# The elastic constant C11 of crystals that contain tantalum: finding a match to a target

Which of 14 crystals that contain tantalum has an elastic constant C11 of 342 GPa, within 10 GPa? The elastic constant C11 is calculated with PET-MAD-S 1.6 in UPET 0.3.1, one candidate at a time. The table lists the formation energy of each candidate from earlier calculations.

| candidate | structure | formation energy (eV/atom) |
|---|---|---|
| TaP | I4_1md | −1.013 |
| HfTa2WC4 | R3m | −0.620 |
| Ta2Nb3N5 | R-3m | −1.081 |
| TaNb2N3 | R32 | −1.371 |
| HfTa2NbC4 | R3m | −0.840 |
| TiTa5Al2C4 | P3m1 | −0.720 |
| Ta2VN3 | P-6m2 | −1.341 |
| TaVRu2 | P4/mmm | −0.330 |
| TiTa2N3 | I4/mmm | −1.363 |
| TiTaN2 | P-6m2 | −1.641 |
| Ti6Ta | I4/mmm | 0.108 |
| TaNbRu6 | P4/mmm | −0.169 |
| Hf3TaC4 | P4/mmm | −1.036 |
| TaVAl6 | P4/mmm | −0.351 |

The choice is guided by earlier results for crystals that contain tantalum: where the formation energy is higher, values of elastic constant C11 are mostly lower.

The search starts with TaNb2N3: 512 GPa. This is more than the target, which points toward a higher formation energy. HfTa2WC4, with −0.620 eV/atom, gives 453 GPa. This is above the target. A candidate with a higher formation energy should help, and TaVRu2 has one, at −0.330 eV/atom. Its result is 352 GPa. The search therefore ends here with the crystal sought.